### Finding a target Debye temperature among crystals of three elements

The goal is a crystal with a Debye temperature of 137.9 K. A deviation of up to 10.0 K is accepted. There are 12 crystals of three elements to choose from. We calculate them one by one with SevenNet-0 in SevenNet. Earlier calculations give the mean nearest-neighbour distance of each candidate. The table lists these values.

| candidate | structure | mean nearest-neighbour distance (Å) |
|---|---|---|
| MgTiO3 | R-3c | 1.978 |
| Mg3CdO4 | Cm | 2.018 |
| CoSiGe | P4/mmm | 2.370 |
| TiAu3Pt5 | Imm2 | 2.765 |
| Al2CuPt | P3m1 | 2.502 |
| Fe2NiCu2 | Immm | 2.457 |
| Co2NiPd | Pmmm | 2.461 |
| Na4GeO3 | Cc | 2.097 |
| GaBiO3 | P6_3/mmc | 2.046 |
| BaInH3 | cubic perovskite | 2.334 |
| VCr2Sn | Heusler | 2.636 |
| Ba2GeTe3 | P-3m1 | 3.325 |

In earlier results for crystals of three elements, the mean nearest-neighbour distance and the Debye temperature mostly move in opposite directions. A larger mean nearest-neighbour distance thus points to a lower Debye temperature. This guides the choice. We start with Al2CuPt. The calculated Debye temperature is 216.2 K. The value exceeds the target. A larger mean nearest-neighbour distance is called for. VCr2Sn has 2.636 Å and gives 134.2 K. This is the crystal that was sought.